Here the volume per atom of Sr2HfTiO6 (Pmm2) should come out at 13.341 Å³, within 0.060 Å³. The unknown is the biaxial strain in the (010) plane. We search for it with PBEsol runs in VASP. Only a fixed set of settings is allowed: -1.5, 0, +1.5 and +3 %.

To begin, we take +3 %. This yields 13.463 Å³. The current value is too high. It is known that stretching a crystal usually gives it more volume. This points towards +1.5 %, which gives 13.187 Å³. We stop here with no setting found. Between the neighbours +1.5 % and +3 %, the results straddle 13.341 Å³. Neither is within the tolerance. +3 % is nearest, giving 13.463 Å³. A straight line through both results hits the target at around +2.3 %.